Using HSE06@PBE in GPAW, we determined the thickness of a film with (0001) faces required for the minimum direct gap of AlN (P6_3/mmc) to equal 4.555 eV within 0.030 eV. Structural relaxation had been performed separately, using PBE, before the properties were calculated. Runs are available at 6.3, 10.4, 14.6 and 18.8 Å and at no other settings.

We began at 6.3 Å, which yielded 4.909 eV. An extreme setting was used for the first run, and its value exceeded the target. The remaining candidates therefore all lay to one side of it. Moving to 10.4 Å gave 4.575 eV. With this value inside the tolerance, the search was concluded.